The goal is the pressure that brings the mean nearest-neighbour distance of Cs2InCuI6 (Fm-3m) to 3.0810 Å, with a tolerance of 0.0070 Å. The runs use r2SCAN in the unnamed plane-wave code. The available runs cover 0, 1, 2 and 4 GPa and no other settings.

Starting at 0 GPa, the calculation gives 3.1280 Å. Because pressure usually brings the atoms closer together, a result that is too high points to 2 GPa as the next setting. That run gives 3.0483 Å. A straight line through the two latest results meets the target near 1.2 GPa, so the next run uses 1 GPa and returns 3.0842 Å. The result matches the target of 3.0810 Å within the tolerance, and the search stops after three runs.

The runs described above appear below in the order in which they were carried out.

```
pressure (GPa)  mean nearest-neighbour distance (Å)
0                                            3.1280
2                                            3.0483
1                                            3.0842
```